## Screening crystals that contain oxygen for a chosen cohesive energy

The question was which of 11 crystals that contain oxygen came to a cohesive energy of 7.2 eV/atom, within 0.1 eV/atom. Candidates were calculated one after the other with PBEsol in the unnamed plane-wave code. The table gives the known mean atomic mass of every candidate.

```
candidate   structure  mean atomic mass (u)
TeO2       P2_12_12_1                  53.2
Ta2O5            Cmmm                  63.1
Ba2TiO4        P4/mmm                  55.2
Hf2N2O           C2/m                  80.2
InGaZnO4          R3m                  44.8
BaTaO3          Pm-3m                  73.3
ScOF           P2_1/c                  26.7
ScAlMgO4          R3m                  22.9
ScOF           P4/nmm                  26.7
ZrSiO          P4/nmm                  45.1
TiOF2        P4_2/mmc                  25.5
```

Earlier results for crystals that contain oxygen showed that those with a higher mean atomic mass mostly had a higher cohesive energy. This guided the choice of candidates.

A first calculation on ZrSiO gave a cohesive energy of 6.9 eV/atom.

Since the value was too low, the next candidate needed a higher mean atomic mass. TeO2, at 53.2 u, was run and gave 4.2 eV/atom.

The run on TeO2 did not follow the rule of thumb and took the result away from the target. Other factors besides the mean atomic mass were at work. The search went on. Since the value was too low, the next candidate needed a higher mean atomic mass. Hf2N2O, at 80.2 u, was run and gave 7.9 eV/atom.

Linear estimate from the last two results: target at a mean atomic mass of about 75.1 u. Closest remaining candidate was BaTaO3 (73.3 u). Result: 7.2 eV/atom.

That matched the target of 7.2 eV/atom within the tolerance, and the search among crystals stopped here.